This section describes how I searched 16 crystals that contain zirconium for an elastic constant C12 of 66.4 GPa (within 3.0 GPa), computing the elastic constant C12 for each candidate in turn with PET-OMat-S in UPET 0.3.1.

For reference, the candidates and their formation energy, known from earlier calculations, are:

| candidate | formation energy (eV/atom) |
|---|---|
| ZrTiTa2Co8 (P3m1) | -0.263 |
| ZrTiCr2N4 (P4/mmm) | -1.059 |
| Zr2Ti2VN5 (R3m) | -1.591 |
| Mg2ZrHfS6 (R3) | -1.474 |
| ZrInFeCo (F-43m) | -0.161 |
| Zr2TiTaN4 (P4/mmm) | -1.552 |
| ZrNbMoC2 (R3m) | -0.505 |
| Zr3VC4 (Pm-3m) | -0.674 |
| ZrAl8 (I4/mmm) | -0.120 |
| ScZrPd4 (F-43m) | -0.605 |
| ZrFe6Ge4 (R-3m) | -0.247 |
| Zr8Al4CN3 (P-3m1) | -1.022 |
| Zr6GaTe2 (P-62m) | -0.605 |
| ZrHfAlN3 (P3m1) | -1.524 |
| ZrIn8 (I4/mmm) | 0.008 |
| ZrTaNbVC4 (R3m) | -0.612 |

For crystals that contain zirconium, earlier calculations show that the elastic constant C12 mostly falls as the formation energy rises: a higher formation energy usually comes with a lower elastic constant C12. This guided my choice. The elastic constant C12 of Zr2TiTaN4, the first candidate, is 135.2 GPa. To bring the result down, I turned to ZrNbMoC2, which has a higher formation energy of -0.505 eV/atom. Its result is 101.2 GPa. Since the result exceeds the target, the next candidate has a higher formation energy. I took ZrAl8 (-0.120 eV/atom) and obtained 66.0 GPa. With this result, the crystal meets the target value 66.4 GPa, and no further candidates were needed.